This section searches 11 crystals of space group P-3m1 for a minimum direct gap of 0.58 eV, with a tolerance of 0.07 eV. The minimum direct gap is calculated for each candidate in turn, with TPSS in VASP 6.6.1. Already available for all candidates is the mean atomic mass, listed here:

| candidate | mean atomic mass (u) |
|---|---|
| Hf2SeN2 | 92.8 |
| CaCd2Sb2 | 101.7 |
| K2PtC2 | 59.5 |
| Li6I3N | 43.6 |
| AlGaCu2O4 | 36.0 |
| Na2PtC2 | 53.0 |
| Hf2N2O | 80.2 |
| Sc2InN3 | 41.1 |
| Si2Ge | 42.9 |
| CaMg2Bi2 | 101.3 |
| Hf2SN2 | 83.4 |

Among crystals of space group P-3m1, a higher mean atomic mass has mostly gone with a smaller minimum direct gap in earlier results, and the search uses this as a guide. For the first candidate, CaCd2Sb2, the result is 0.34 eV. Since the value is too low, the search turns to a lower mean atomic mass, choosing Hf2SeN2 (92.8 u). It gives 1.88 eV. Joining the last two results with a straight line points to a mean atomic mass of roughly 100.3 u. Of those left, CaMg2Bi2, at 101.3 u, is nearest. It gives 0.62 eV. This is the crystal the search was looking for, found after three runs.